The search covers 16 crystals of space group Pmn2_1 that contain oxygen, with the goal of a minimum direct gap of 7.86 eV within 0.20 eV. One candidate at a time is calculated with HSE06@PBE, run in GPAW. All crystals were first relaxed with PBE, and the calculations were then performed on the relaxed structures. For all candidates, the mean atomic mass is known in advance, as shown below.

| candidate | mean atomic mass (u) |
|---|---|
| HgSO4 | 49.44 |
| ZnBeO2 | 26.60 |
| Ca2SeSO6 | 28.72 |
| GaHO2 | 25.68 |
| ZnCdO2 | 52.45 |
| TaNbO5 | 50.55 |
| AlHO2 | 15.00 |
| AuHO2 | 57.49 |
| HfSnO4 | 60.20 |
| HfMoO5 | 50.63 |
| WSnO5 | 54.65 |
| PbSO4 | 50.54 |
| CsClO3 | 43.27 |
| SnSiO4 | 35.13 |
| YHO2 | 30.48 |
| CaSO4 | 22.69 |

Earlier results for crystals of space group Pmn2_1 that contain oxygen show that those with a higher mean atomic mass mostly have a smaller minimum direct gap. This trend guides the choice of the next candidate.

The first calculation, for PbSO4, yields a minimum direct gap of 5.48 eV. The result lies below the target, so the next choice is YHO2, with a lower mean atomic mass of 30.48 u. This gives 6.58 eV. To raise the value toward the target, we move to a lower mean atomic mass with CaSO4, whose mean atomic mass is 22.69 u. Its result is 7.80 eV. Its result matches the target of 7.86 eV within the tolerance, so the search stops after three runs with this crystal.